Which value of the biaxial strain in the (0001) plane gives ZrSn3S8 (R-3m) the wanted mean nearest-neighbour distance

We sought the biaxial strain in the (0001) plane at which the mean nearest-neighbour distance of ZrSn3S8 (R-3m) reaches 2.5953 Å, within 0.0006 Å. The mean nearest-neighbour distance was calculated with PBE in the unnamed code. Only -0.75, 0, +0.75 and +1.5 % are available as settings for the runs.

At 0 %, the result is 2.5996 Å.

The current result is too high. Because stretching a crystal usually moves its atoms apart, the search moved to -0.75 %, which gave 2.5955 Å. This is within the tolerance, and the search ends.